# Finding the pressure that gives Na (bcc) a chosen volume per atom

Our target is a volume per atom of 38.86 Å³ for Na (bcc), within 1.00 Å³. We vary the pressure and calculate each setting with PBEsol in the unnamed plane-wave code. We treat the settings as a discrete list: -1, 0, 0.9, 2.1, 3, 4.5, 7, 9, 15, 22.5, 30, 50 and 100 GPa. A run at any value outside this list is not possible.

A first calculation at 0 GPa gives 36.28 Å³. The last value is too low, and pressure lowers the volume per atom. So we step to -1 GPa, where the calculation returns 43.15 Å³. The target, 38.86 Å³, lies between the results for -1 GPa and 0 GPa, but neither is within the tolerance. The closest is 0 GPa, with 36.28 Å³. A straight line between the two results reaches the target at about -0.38 GPa.